# Finding the share of Br replaced by Cl that gives CsPbBr3 (cubic perovskite) a target band gap

At which share of Br replaced by Cl does the band gap of CsPbBr3 (cubic perovskite) reach 2.268 eV, within 0.030 eV? We answer this with HSE06@PBE calculations in GPAW. Before these calculations, all structures had been relaxed with r2SCAN. Only the settings 0, 33.3, 66.7 and 100 % can be used.

The first run, at 100 %, gives 2.653 eV. The first run was at an end of the available range, and the result came out too high. This leaves settings on one side only. The next choice is 66.7 %, which gives 2.285 eV. This value is within the tolerance of the target. The search took two runs in total.